Dependence of the density of TiRh (P4/mmm) on the biaxial strain in the (001) plane

This section determines the biaxial strain in the (001) plane that brings the density of TiRh (P4/mmm) to 8.683 g/cm³, to within 0.010 g/cm³, using PBEsol as implemented in SIESTA. Calculations are available only at the settings -2, -1, 0, +1 and +2 %.

Starting at 0 %, the calculation produces 8.625 g/cm³. The value so far is too low. Since stretching a crystal usually lowers its density, the next run used -1 %, which gave 8.685 g/cm³. The result falls within the tolerance, which ends the search after two runs.